**Setting the volume per atom of PbSe (rock salt) through the choice of pressure**

For PbSe (rock salt), which pressure brings the volume per atom to 25.8 Å³, within 0.2 Å³? Each trial is a PBEsol calculation in Quantum ESPRESSO. The available settings are 0, 2, 4, 6 and 8 GPa. There are no runs at any other setting.

Starting point: 0 GPa, which gives 28.3 Å³. The value so far is too high. Since pressure lowers the volume per atom, the next setting to try is 2 GPa, on the side that this points to. It gives 27.4 Å³. A linear estimate from the last two runs gives about 5.6 GPa. The closest available setting is 6 GPa, and it gives 25.8 Å³. Inside the tolerance. The search finishes after three runs.